For Li2NbBiO6 (R-3), a density of 6.03 g/cm³ is wanted, within 0.01 g/cm³. The strain along [0001] under uniaxial stress that gives it is found from PBEsol calculations in VASP 6.6.1. The runs are limited to -1.5, 0, +1.5 and +3 %.

The starting point is 0 %. There, 6.09 g/cm³ is found. The present value is too high. The side to search is set by a known relation: stretching a crystal usually lowers its density. Accordingly +1.5 % is used. It yields 6.06 g/cm³. A straight line through the last two runs reaches the target at about +3.0 %. The nearest available setting is +3 %. It gives 6.03 g/cm³. This is within the tolerance, and the search ends.

All runs described above are listed below in the order in which they were made.

| strain (%) | density (g/cm³) |
|---|---|
| 0 | 6.09 |
| 1.5 | 6.06 |
| 3 | 6.03 |